The volume per atom of Ga4Te2SeS (P3m1) should come to 26.9 Å³, within 0.1 Å³. I search over the biaxial strain in the (0001) plane, with PBE+D3(BJ) in GPAW. My choice is limited to -2.4, -1.2, 0, +1.2 and +2.4 %.

At 0 % the result is 26.5 Å³. So far the result is too low. I know that stretching a crystal usually gives it more volume. That points to +1.2 %, and there I got 26.8 Å³. That meets the target of 26.9 Å³, and I end the search.